Calculations with PBEsol, carried out in VASP 6.6.1 for one candidate after another, are used to find which of 10 crystals that contain strontium has a longitudinal speed of sound of 3.6 km/s within 0.1 km/s. As a starting point, the volume per atom of each candidate is taken from earlier calculations and shown in the table.

| candidate | structure | volume per atom (Å³) |
|---|---|---|
| SrMgTe2 | R-3m | 30.702 |
| Sr2AsBr | R-3m | 32.058 |
| Sr2Ti2P2OF2 | I4/mmm | 16.615 |
| K2SrC2O6 | R-3m | 14.830 |
| SrIr2 | cubic Laves | 18.638 |
| BaSr5H3N3 | P31m | 19.467 |
| NaSrSb | P-62m | 31.062 |
| SrPbSe2 | R-3m | 29.351 |
| SrMg3O4 | Pm-3m | 11.893 |
| SrAl2Si2 | P-3m1 | 22.151 |

For crystals that contain strontium, earlier results link a larger volume per atom to a lower longitudinal speed of sound in most cases. The choice of the next candidate follows this rule.

1. The search starts with NaSrSb. Its longitudinal speed of sound is 3.9 km/s.
2. Above the target as it is, this result calls for a crystal with a larger volume per atom. The choice falls on Sr2AsBr, with 32.058 Å³, which gives 3.6 km/s.

With this result inside the tolerance, the search among the crystals stops here.